The task is to find the biaxial strain in the (0001) plane that gives Na2AgI3 (P-3m1) a mean nearest-neighbour distance of 3.0907 Å, to within 0.0010 Å. The mean nearest-neighbour distance is calculated with PBEsol in VASP. Calculations can be run only at the settings -0.8, 0, +0.8 and +1.6 %.

The search starts at +0.8 %, where the value is 3.1066 Å. The value so far is too high. It is known that stretching a crystal usually moves its atoms apart. The next setting is therefore -0.8 %, on the side this points to. It gives 3.0904 Å. This lies within the tolerance. The search ends here. By interpolation, a value of precisely 3.0907 Å corresponds to about -0.770 %.